We want the biaxial strain in the (10-10) plane that brings the volume per atom of YScAlN3 (P3m1) to 11.240 Å³. A deviation of up to 0.020 Å³ is accepted. The runs use PET-MAD-S 1.6, in UPET. We can only run the calculations at -2.4, -1.6, -0.8 and 0 %.

The first run is at −2.4 %. It gives 11.012 Å³. The result so far is too low. Physics gives a guide here: stretching a crystal usually gives it more volume. Following it, we choose −0.8 % and obtain 11.246 Å³. This is within the tolerance, so the search ends. For a more precise answer, interpolate between the runs. Exactly 11.240 Å³ corresponds to about −0.841 %.